Which of 8 crystals that contain aluminium has a mean nearest-neighbour distance of 2.5864 Å, within 0.0200 Å? We calculate the mean nearest-neighbour distance with PET-OMat-S+D3(BJ) in UPET, one candidate at a time. For every candidate, the mean atomic mass is known in advance and listed below.

```
candidate       structure  mean atomic mass (u)
ZnAl2Se4           spinel                 62.18
AlGaInP3               Cm                 50.74
ScAlN2                 Cm                 24.99
Al6Ga2Te2Se3S3       P3m1                 55.60
InAlSb2             P-4m2                 96.33
NbAlO4               C2/m                 30.65
Sc2AlN3             P-3m1                 26.49
AlGaInSb3            Imm2                 96.13
```

Among crystals that contain aluminium, a higher mean atomic mass usually goes with a larger mean nearest-neighbour distance, according to earlier results. This helps us decide which candidate to try next.

1. We begin with Al6Ga2Te2Se3S3, which gives 2.4563 Å.
2. We are too low, which points to a crystal with a higher mean atomic mass. With 62.18 u, ZnAl2Se4 fits, and it gives 2.4769 Å.
3. That is too low, so next we take a crystal with a higher mean atomic mass: AlGaInSb3, whose mean atomic mass is 96.13 u. It gives 2.6958 Å.

At this point the search has run out of candidates. Based on what we have computed and on the rule we followed, a crystal with a mean atomic mass between 62.18 u and 96.13 u is what we need, yet no untried candidate has one. Of everything computed in three runs, AlGaInSb3 came closest with 2.6958 Å.